At which biaxial strain in the (001) plane does the maximum zone-centre phonon frequency without LO shift of HfTiO4 (I-4m2) reach 637 cm⁻¹, within 4 cm⁻¹? Calculations with PBEsol in VASP 6.6.1 answer this. For this question the available settings are -1, 0, +1 and +2 %, and the answer must be drawn from among them.

Starting at 0 %, we find 684 cm⁻¹. Since the value is too high and a single run gives no direction, a further run follows at -1 %. It gives 706 cm⁻¹.

A straight line through the last two runs reaches the target at about +2.1 %. The nearest setting available is +2 %, which gives 635 cm⁻¹. The target of 637 cm⁻¹ is thus met within the tolerance, and the search ends.

It is useful to see the whole sequence at once, and the table below gives each run in the order in which it was made.

```json
[
  {"strain (%)": 0, "max. phonon at Γ, no LO shift (cm⁻¹)": 684},
  {"strain (%)": -1, "max. phonon at Γ, no LO shift (cm⁻¹)": 706},
  {"strain (%)": 2, "max. phonon at Γ, no LO shift (cm⁻¹)": 635}
]
```